Calculations with MACE-MPA-0, carried out in MACE, are used to find the biaxial strain in the (0001) plane that brings the strain normal to the plane of LiNbO3 (R3c) to 0.4 %, within 0.1 %. Of all possible settings, only -1.5, -0.75, +0.75 and +1.5 % are covered by calculations.

Starting at +0.75 % yields -0.4 %. It is known that a crystal that is stretched in a plane usually gets thinner across it. With the current value too low, the next run uses -1.5 % and yields 0.8 %. On a straight line through the previous two results the target falls at about -0.75 %. Running at -0.75 %, the nearest setting, gives 0.4 %. The search is complete after three runs, since the result lies within the tolerance.